# Log: screening crystals that contain aluminium by formation energy

Target: a formation energy of -0.4275 eV/atom, within 0.0700 eV/atom, among 12 crystals that contain aluminium. Calculations are PBEsol in Quantum ESPRESSO, one candidate per run. Here is the volume per atom of each candidate, as known from earlier work:

```
candidate      structure  volume per atom (Å³)
AlIn2Sb2P          I-4m2                  29.5
Sc3AlN4             R-3m                  10.4
Al2SbAs              R3m                  25.9
AlNiCuRh            Pmm2                  12.2
AlIn2SbN2           Imm2                  18.8
Al4NiPtRu2          R-3m                  13.0
ZnAlCo      half-Heusler                  14.4
Al3InP4            P-4m2                  21.5
YScAlN3               Cm                  11.3
La2AlFeO6           C2/m                  11.4
Al2In3P4N            R3m                  21.1
AlTc2             I4/mmm                  13.8
```

Previous results for crystals that contain aluminium link a larger volume per atom with a higher formation energy in most cases, and I choose the next candidate with that in mind.

For Al2SbAs, the first candidate, the result is -0.2437 eV/atom. Above target. Next candidate: Al3InP4, volume per atom 21.5 Å³, which is smaller. It gives -0.4764 eV/atom. This is within tolerance, so the search ends here after two runs.